## Finding a crystal with a set ionisation energy among films with (11-20) faces

The question is which of 11 films with (11-20) faces reaches an ionisation energy of 6.4 eV, within 0.1 eV. We answer it by calculating one candidate after the other with r2SCAN in VASP 6.6.1. We start from values of band gap that were already calculated for every candidate:

```
candidate         crystal structure             film  band gap (eV)
ZnS(11-20)                      R3m            3.8 Å           3.49
Ga4CdAs4S(11-20)                R3m            6.0 Å           0.83
GaBP2(11-20)                    R3m            3.5 Å           1.82
GaAlN2(11-20)                  P3m1            7.9 Å           2.54
GaAlAs2(11-20)                  R3m           10.1 Å           1.12
SiSn(11-20)                wurtzite  6.3 Å, H-capped           2.24
GaInAsN(11-20)                  R3m            3.6 Å           1.68
ZnHgSe2(11-20)                  R3m           10.4 Å           1.20
GaInO3(11-20)                   R3c            5.3 Å           1.82
GaInSbP(11-20)                 P3m1            8.4 Å           1.20
HgGeS(11-20)                   P3m1            7.1 Å           1.36
```

For films with (11-20) faces, earlier results suggest that band gap and ionisation energy mostly rise together. A candidate with a larger band gap is therefore likely to have a higher ionisation energy, and we choose accordingly. The first candidate is GaAlAs2(11-20), and its ionisation energy comes out as 5.4 eV. Since we are below the target, we choose a crystal with a larger band gap. GaAlN2(11-20), at 2.54 eV, gives 5.9 eV. The result is below the target. We therefore try ZnS(11-20), with a larger band gap of 3.49 eV, and obtain 6.4 eV. This crystal meets the requirement, which completes the search.